Selecting crystals of four elements by their density

The aim was to find which of 12 crystals of four elements has a density of 9.162 g/cm³, within 0.200 g/cm³. Candidates were calculated one after another using LDA in VASP.

The table below gives the known mean atomic mass for each candidate.

| candidate | structure | mean atomic mass (u) |
|---|---|---|
| KLiNb2O6 | R3 | 32.8 |
| SrCaZr2O6 | Imm2 | 40.6 |
| NbGaPb2O6 | Amm2 | 67.3 |
| TaVSb2O10 | Cm | 45.4 |
| Al3Ga5Sb5N3 | P3m1 | 67.5 |
| Fe4SiGeO8 | F-43m | 32.3 |
| Rb4WSeO6 | P3 | 58.4 |
| Ti2Ge2SeS | P4mm | 58.7 |
| Ti2Pd3MoGe3 | Amm2 | 81.0 |
| Al5SbAs2P2 | Imm2 | 46.8 |
| CoNiOsSi6 | Imm2 | 52.9 |
| SrZr2PbO6 | Amm2 | 57.3 |

Among crystals of four elements, a higher mean atomic mass mostly goes with a higher density, according to earlier results. We use this to guide the search.

CoNiOsSi6 was calculated first and gave a density of 6.583 g/cm³. The value was too low. The next candidate, Ti2Pd3MoGe3, has a higher mean atomic mass of 81.0 u, and it gave 9.087 g/cm³. It is therefore the crystal that was looked for. The search required two runs.